Sr3Hf2O7 (I4/mmm): adjusting strain along [110] under uniaxial stress to reach a given volume per atom

The aim is to find the strain along [110] under uniaxial stress at which Sr3Hf2O7 (I4/mmm) has a volume per atom of 14.456 Å³ to within 0.010 Å³, using PBEsol in VASP. We can carry out calculations at -2, -1, 0, +1 and +2 %, and at no other settings.

At +2 % the result is 14.583 Å³. The current value is too high. As stretching a crystal usually gives it more volume, 0 % is the sensible next step, and it gives 14.456 Å³. That meets the tolerance, and the search finishes after two runs.